The biaxial strain in the (0001) plane at which the volume per atom of BaSrTi2O6 (R3m) equals 12.430 Å³ within 0.020 Å³ is sought. Calculations are carried out with MACE-MPA-0 in MACE. Runs are restricted to the settings -2.4, -1.6, -0.8 and 0 %.

Starting at 0 %, the first result is 12.926 Å³. The next setting is -1.6 %, since the value so far is too high and stretching a crystal usually gives it more volume. The run with -1.6 % returns 12.594 Å³. A straight line through the last two runs reaches the target at about -2.39 %. The nearest available setting, -2.4 %, is used next and gives 12.434 Å³. The target is thereby met within the tolerance, so no further runs are made.